The question for this part of the work was at what biaxial strain in the (0001) plane the volume per atom of WMoSeS3 (P3m1) comes to 17.6 Å³, within 0.1 Å³. We answered it with PBE+D3(BJ) calculations in the unnamed plane-wave code. The calculations could only be carried out at -1, 0, +1 and +2 %, so the answer has to be read from these settings.

Our starting point was +1 %, where the calculation gave 18.2 Å³. Since stretching a crystal usually gives it more volume, and the value found so far was too high, the search shifted to -1 %, where the result was 17.6 Å³. This lies within the tolerance, so the search ended here after two runs.